**The pressure that gives CaF2 (fluorite) a chosen mean nearest-neighbour distance**

Here, PET-OMAD-S calculations in UPET locate the pressure that gives CaF2 (fluorite) a mean nearest-neighbour distance of 2.313 Å to within 0.005 Å. Runs are possible at 0, 4, 8 and 16 GPa only.

At 8 GPa, the first calculation gives 2.286 Å. So far the result is too low, and pressure usually brings the atoms closer together. The next run therefore uses 0 GPa and yields 2.347 Å. The last two runs, joined by a straight line, point to about 4.5 GPa. The search takes 4 GPa, the nearest available, and obtains 2.314 Å. The run at 4 GPa meets the target of 2.313 Å with 2.314 Å, after three runs in all.